Picking one of the crystals of space group Imm2 that contain phosphorus by its bulk modulus

The aim is to find, among 9 crystals of space group Imm2 that contain phosphorus, one with a bulk modulus of 66.6 GPa, to within 2.0 GPa. Candidates are calculated one after another with PET-MAD-S 1.6, using UPET 0.3.1.

The table below collects the formation energy for every candidate, as found in earlier calculations.

| candidate | formation energy (eV/atom) |
|---|---|
| Al3As2P | -0.653 |
| Ga3As2P | -0.464 |
| AlB2PN2 | -0.811 |
| In5AsP4 | -0.374 |
| In3As2P | -0.377 |
| AlGaInP3 | -0.525 |
| Al2GaP3 | -0.664 |
| GaIn4P5 | -0.391 |
| Al2B3As2P3 | -0.225 |

To choose among the candidates, we use what earlier results show for crystals of space group Imm2 that contain phosphorus: a higher formation energy mostly comes with a lower bulk modulus. The search begins with Al2GaP3, whose bulk modulus is 79.7 GPa. Above the target. Next is AlGaInP3, with a formation energy of -0.525 eV/atom, which is higher. The calculation gives 74.2 GPa. The linear estimate from the last two results is a formation energy of about -0.333 eV/atom. The closest remaining candidate is In5AsP4 (-0.374 eV/atom). It gives 62.6 GPa. Through the last two results a straight line suggests a formation energy near -0.426 eV/atom. GaIn4P5, at -0.391 eV/atom, is the nearest of the remaining candidates and gives 66.5 GPa. This crystal is the one that was looked for, so the search stops here.